The question here is which of 13 crystals of space group Pmn2_1 has a mean nearest-neighbour distance of 1.9116 Å to within 0.0300 Å. We calculate the mean nearest-neighbour distance candidate by candidate with PBEsol, using Quantum ESPRESSO.

For guidance we list the known mean atomic mass of each candidate:

| candidate | mean atomic mass (u) |
|---|---|
| OsSnTe | 145.5 |
| PdIrSi2 | 88.7 |
| ZrPtSi2 | 85.6 |
| OsSnS | 113.7 |
| VSnO4 | 38.9 |
| Co4SiGe | 56.1 |
| TiSiN | 30.0 |
| TiWSi2 | 72.0 |
| PdRuSiGe | 77.1 |
| Al2SbAs | 62.7 |
| OsSnSe | 129.3 |
| OsSnO | 108.3 |
| Ni2SiGe | 54.5 |

Earlier results for crystals of space group Pmn2_1 show that those with a higher mean atomic mass mostly have a larger mean nearest-neighbour distance, and we use this to guide the choice among them.

Calculating PdIrSi2 first, we find a mean nearest-neighbour distance of 2.3938 Å. Being above the target, this calls for a candidate with a lower mean atomic mass. TiSiN, at 30.0 u, gives 1.9130 Å. This meets the target of 1.9116 Å within the tolerance, so the search ends with this crystal.